Using GFN1-xTB in tblite 0.8.0, I searched for the pressure at which the mean nearest-neighbour distance of GaAlAs2 (R3m) equals 2.4206 Å, within a tolerance of 0.0010 Å. Only the settings 0, 0.5, 1, 1.5 and 2 GPa can be run, and no values in between.

The first run, at 0 GPa, gave 2.4385 Å.

It is known that pressure usually brings the atoms closer together. As the value was too high, the next run used 0.5 GPa, and the result was 2.4325 Å.

The last two runs, joined by a straight line, suggest about 1.49 GPa. At 1.5 GPa, the nearest setting available, the result was 2.4207 Å.

With this result the target is met within the tolerance, after three runs.